Finding a crystal of the required energy above the bulk among sheets that contain magnesium

We are looking for a crystal with an energy above the bulk of 0.253 J/m², give or take 0.001 J/m², among 8 sheets that contain magnesium. Each candidate is calculated in turn with r2SCAN+D3(BJ), using VASP.

The mean nearest-neighbour distance of each candidate is known from earlier calculations:

| candidate | form | mean nearest-neighbour distance (Å) |
|---|---|---|
| Mg3ICl5 | single layer | 2.54 |
| MgZnI4 | 2 layers | 2.87 |
| Mg4I5Br3 | single layer | 2.78 |
| MgCl2 | 4 layers | 2.49 |
| Mg2Al2Se5 | single layer | 2.45 |
| MgI2 | 2 layers | 2.92 |
| MgCd2Cl6 | single layer | 2.54 |
| CaMg2Cl6 | 2 layers | 2.52 |

Previous results suggest that, for sheets that contain magnesium, the energy above the bulk is mostly lower where the mean nearest-neighbour distance is larger. Candidates are picked with this in mind.

The first candidate is Mg3ICl5, and its energy above the bulk comes out as 0.160 J/m².

As the result is below the target, the next candidate should have a smaller mean nearest-neighbour distance. Mg2Al2Se5, at 2.45 Å, comes out at 0.253 J/m².

This crystal is the one sought, and the search ends.